**Search among crystals that contain sulfur for a set band gap**

The task is to find a band gap of 3.641 eV, within 0.090 eV, among 12 crystals that contain sulfur. Candidates are calculated one at a time using PBEsol0 in the unnamed code. Structures used here come from earlier relaxations with PBE.

The following table gives the known mean atomic mass for all candidates.

| candidate | mean atomic mass (u) |
|---|---|
| Na4SiGeS4O2 (Cm) | 29.41 |
| ZnPb2Se2S (I-4m2) | 111.63 |
| ZnCd3Se3S (R3m) | 83.95 |
| Zn3CdS4 (P3m1) | 54.60 |
| ZnBe3Se3S (R3m) | 45.17 |
| ZrSO (P4/nmm) | 46.43 |
| Na4SiGeS6 (Cm) | 32.09 |
| ZnS (P6_3mc) | 48.72 |
| YAuS2 (P3m1) | 87.50 |
| Na4SiGeS5O (Cm) | 30.75 |
| ZnPb3Se3S (R3m) | 119.49 |
| Mg3ZnSe3S (R3m) | 50.91 |

Among crystals that contain sulfur, a higher mean atomic mass has mostly gone with a smaller band gap in earlier results, and the search uses this as a guide. We begin with Zn3CdS4, which gives 3.188 eV. The value is short of the target, so we pick ZnBe3Se3S, whose mean atomic mass is lower at 45.17 u. The calculation gives 4.079 eV. From the last two results, a linear estimate points to a mean atomic mass of roughly 49.81 u. Among those left, ZnS is closest with 48.72 u. It returns 3.788 eV. Too high. The next choice is Mg3ZnSe3S, whose mean atomic mass of 50.91 u is higher, and its result is 3.733 eV. The search ends without a match. From the results so far and the rule that guided the search, the wanted crystal should have a mean atomic mass between 50.91 u and 54.60 u, but none of the untried candidates lies in that range. The closest result was that of Mg3ZnSe3S, at 3.733 eV.